### Searching crystals that contain aluminium for a target minimum direct gap

Among 12 crystals that contain aluminium, one with a minimum direct gap of 1.3 eV (tolerance 0.2 eV) is sought. Each candidate is calculated separately, r2SCANh in VASP. Geometry relaxation was done separately, with PBEsol. Each candidate's mean atomic mass is known in advance, as follows:

| candidate | mean atomic mass (u) |
|---|---|
| AlIn3N4 (P3m1) | 53.43 |
| Sc3Al2N5 (R-3m) | 25.89 |
| Zn2Al3InO8 (R-3m) | 32.47 |
| AlInCu2Se4 (I-4) | 73.10 |
| LiAlS2 (R3m) | 24.51 |
| AlB3N4 (P3m1) | 14.43 |
| ScAl2N3 (P3m1) | 23.49 |
| AlN (WC type) | 20.49 |
| AlCuO2 (P6_3/mmc) | 30.63 |
| AlN (zinc blende) | 20.49 |
| Al2Ga3InN6 (P31m) | 38.50 |
| AlInO3 (R3c) | 37.96 |

The choice of candidates follows a trend seen earlier for crystals that contain aluminium. Those with a higher mean atomic mass mostly have a smaller minimum direct gap.

The search starts at AlInO3, which gives a minimum direct gap of 3.9 eV. Above target. Next is AlInCu2Se4, with a higher mean atomic mass of 73.10 u: 1.4 eV. This crystal is the one that was looked for, and the search ends.